The band gap was to come to 1.722 eV, within 0.200 eV, for one of 15 crystals that contain lithium. The candidates were calculated singly with PBE in Quantum ESPRESSO 7.5.

Each candidate's formation energy, known from previous calculations, is shown in the table below.

\begin{tabular}{lrr}
\hline
candidate & structure & formation energy (eV/atom) \\
\hline
LiAuSi2B2 & P-3m1 & 0.184 \\
LiNbO3 & C2/m & -2.550 \\
Li2Ti3NbO8 & R-3m & -2.726 \\
Li2TiMoO6 & Pmm2 & -2.298 \\
Li5Br4Cl & I4/mmm & -1.662 \\
LiTa2AgO6 & Cmmm & -2.294 \\
LiSbS3 & R3c & -0.351 \\
LiTaGeO5 & Pnma & -2.314 \\
LiTa2AuO6 & R3 & -2.170 \\
Li3LaSeC & P3m1 & -0.590 \\
Li2TaNbO6 & Amm2 & -2.525 \\
Li2Te & antifluorite & -1.045 \\
Li3Fe & Cu3Au type & 0.414 \\
LiLaNi & P-62m & -0.160 \\
LiMg & WC type & -0.033 \\
\hline
\end{tabular}

The choice was guided by earlier results for crystals that contain lithium, in which a higher formation energy mostly went with a smaller band gap.

1. The calculation for LiMg, taken first, gave 0.000 eV.
2. Being too low, the result pointed to a lower formation energy. Li2Te (-1.045 eV/atom) was calculated next and gave 2.499 eV.
3. A linear estimate from the last two results pointed to a formation energy of about -0.730 eV/atom. The nearest remaining candidate was Li3LaSeC (-0.590 eV/atom), which gave 1.646 eV.

Its result matched 1.722 eV within the tolerance, which made it the crystal looked for.